This section determines the share of S replaced by Se that brings the lattice parameter a of Na2S3 (Cmc2_1) to 6.85 Å within 0.02 Å. The calculations use PBEsol in GPAW. We can run the calculation only at 0, 16.7, 66.7, 83.3 and 100 %.

At 83.3 %, the starting point, the calculation yields 7.21 Å. This value is too high, and one run does not tell us which way to go, so we add a second run at 100 %. It gives 7.29 Å. Since the last change leads the wrong way, the next run goes to 66.7 % on the other side. It yields 7.12 Å. From a linear estimate through the last two points, the target lies at about 14 %. At 16.7 %, the closest available setting, the calculation gives 6.90 Å. Drawing a straight line through the last two results, we expect the target at about 5 %. The nearest setting we can use is 0 %, which yields 6.82 Å. The search ends without a setting inside the tolerance. The results for 0 % and 16.7 %, which are adjacent, bracket the target 6.85 Å. Of these, 0 % comes closest and gives 6.82 Å. Interpolating linearly between them yields about 6 % for the target.